# A search among crystals of space group F-43m for a given Debye temperature

A search was undertaken among 11 crystals of space group F-43m for a Debye temperature of 282.6 K, within 20.0 K. Candidates are treated individually, with PBE in VASP 6.6.1. Each candidate's mean atomic mass, known beforehand, is given in the following table.

```
candidate    mean atomic mass (u)
CsRbInAgCl6                 65.38
MgZnIn4S8                   57.53
Mg4SiSnO8                   26.57
AlNiWMo                     91.37
CsRbTeBr6                   91.71
Zr5SiN8                     42.59
TaMnAlRh                    91.44
K2InTl                      99.35
KNaGeF6                     27.63
CsRbGeF6                    45.00
CsKSnCl6                    55.94
```

Earlier results for crystals of space group F-43m show that those with a higher mean atomic mass mostly have a lower Debye temperature, and this guides the choice of candidates.

The search started from Mg4SiSnO8, for which the calculated Debye temperature is 654.5 K. Because the result is too high, a candidate with a higher mean atomic mass followed, namely AlNiWMo with 91.37 u. The calculated value is 291.7 K. As this agrees with the target of 282.6 K, the crystal in question is the one sought, found after two runs.